Which of 15 crystals of space group P1 reaches a band gap of 1.53 eV, within 0.10 eV? We answer this with PBE in VASP, calculating one candidate at a time. Earlier calculations supply these values of the mean nearest-neighbour distance for the candidates:

| candidate | mean nearest-neighbour distance (Å) |
|---|---|
| Si2GeSn3S12 | 2.250 |
| Si8GeSnC10 | 1.906 |
| Li2Al2Si3GeO12 | 1.712 |
| Al5Ga3Sb7As | 2.634 |
| AlGa3In2As5P | 2.486 |
| AlIn3As2P2 | 2.498 |
| GaInAs2 | 2.537 |
| Hf4As2BrClO4 | 2.257 |
| Ba4SnPb3S8 | 2.835 |
| GaIn3Se2S4 | 2.528 |
| Li2Al2SiGe3O12 | 1.765 |
| TiSiSnO6 | 1.732 |
| ZrHfTi2S8 | 2.454 |
| Mg3Zn3Hg2Se4S4 | 2.443 |
| Ga4Sb2AsP | 2.492 |

For crystals of space group P1, earlier results link a larger mean nearest-neighbour distance to a smaller band gap in most cases, and the choice of the next candidate follows this trend.

The first candidate is AlGa3In2As5P, with a band gap of 0.30 eV. Too low, so we choose Si2GeSn3S12, whose mean nearest-neighbour distance is smaller at 2.250 Å. Its result is 1.57 eV. This is the crystal the search looks for, so the search stops.